**Finding the pressure that gives AlGa3O6 (Cm) a chosen minimum direct gap**

At which pressure does the minimum direct gap of AlGa3O6 (Cm) reach 2.89 eV, within 0.04 eV? This section answers the question with PBE calculations in VASP 6.6.1. The set of allowed settings is limited to 0, 2, 4 and 8 GPa.

We start at 0 GPa. This gives 2.58 eV. The first run was made at an extreme setting, and the result was below the target. This leaves settings on one side only. We therefore try 2 GPa next and obtain 2.68 eV.

Following a straight line through the last two points, the target should lie near 6.2 GPa. So the next run is at 8 GPa, the closest setting, and gives 2.97 eV. Between 2 GPa and 8 GPa, the value passes the target. So the next run is at 4 GPa, and it yields 2.78 eV. The target 2.89 eV lies between the results for 4 GPa and 8 GPa, which are neighbouring settings, but neither result is within the tolerance. The closest is 8 GPa, with 2.97 eV. A straight line between the two results reaches the target at about 6.3 GPa.